### A wanted net spin moment per atom among crystals that contain ruthenium

I look for a net spin moment per atom of 0.24 μB, within 0.02 μB, among 13 crystals that contain ruthenium. Each candidate is calculated separately with LDA in Quantum ESPRESSO. I relaxed all crystal structures with PBE before these calculations.

Earlier calculations give the density of states near the Fermi level of each candidate:

```
candidate   structure  DOS within 0.2 eV of the Fermi level (states/eV per atom)
BaRu2PbO6       I-42m                                                      0.720
CoRu             C2/m                                                      1.308
TiRuO4           Cmmm                                                      0.623
Tl3RuF6         Fm-3m                                                      0.747
Co2IrRu          C2/m                                                      1.456
NiPt2RuSi4         Pm                                                      0.400
Sr2NbRuO6        I4/m                                                      0.406
CoRu3Si4           Pm                                                      0.661
SrRuO3         I4/mcm                                                      0.671
Sr2NbRuO6      P4/mmm                                                      0.415
BaSrRu2O6        Imm2                                                      0.673
Ba2NbRuO6      P4/mmm                                                      0.354
BaRu2PbO6        Imm2                                                      0.676
```

Among crystals that contain ruthenium, a higher density of states near the Fermi level has mostly gone with a larger net spin moment per atom in earlier results. This guides my choice.

Starting with Sr2NbRuO6 (P4/mmm): 0.06 μB.

Too low a result was obtained, and the next candidate, Tl3RuF6, was picked for its higher density of states near the Fermi level of 0.747 states/eV per atom. Its result is 0.10 μB.

That is below the target. Next is CoRu, with a higher density of states near the Fermi level of 1.308 states/eV per atom. Result: 0.46 μB.

The search did not find the crystal. I expect its density of states near the Fermi level to be between 0.747 states/eV per atom and 1.308 states/eV per atom, given the results so far and the rule that guided the search. No untried candidate lies in that window. The nearest was Tl3RuF6, at 0.10 μB.